# A crystal with the wanted estimated Vickers hardness among crystals of space group P31m

This entry follows a search through 10 crystals of space group P31m for an estimated Vickers hardness of 11.6 GPa, within 0.5 GPa. Each candidate is calculated in turn with SevenNet-l3i5, using SevenNet. From earlier calculations, the candidates have the following values of formation energy:

| candidate | formation energy (eV/atom) |
|---|---|
| B6Sb3AsP2 | 0.135 |
| Al2Ga3InN6 | -0.720 |
| Al5GaN6 | -1.297 |
| B6Sb3As2P | 0.187 |
| Si6Ge5Sn | 0.087 |
| Si5SnC6 | -0.049 |
| Ga5InAs6 | -0.317 |
| In6AsN5 | 0.100 |
| AlGa3In2N6 | -0.443 |
| Si6GeSn5 | 0.177 |

The choice is guided by earlier results for crystals of space group P31m, where the estimated Vickers hardness is mostly lower when the formation energy is higher.

1. Starting with Si5SnC6, we get 17.9 GPa.
2. That is too high, so next comes a crystal with a higher formation energy: B6Sb3As2P, at 0.187 eV/atom. It gives 10.3 GPa.
3. A straight line through the last two results puts the target at a formation energy of about 0.147 eV/atom. Of the crystals left, B6Sb3AsP2 comes nearest (0.135 eV/atom) and gives 11.3 GPa.

So this is the crystal we were looking for.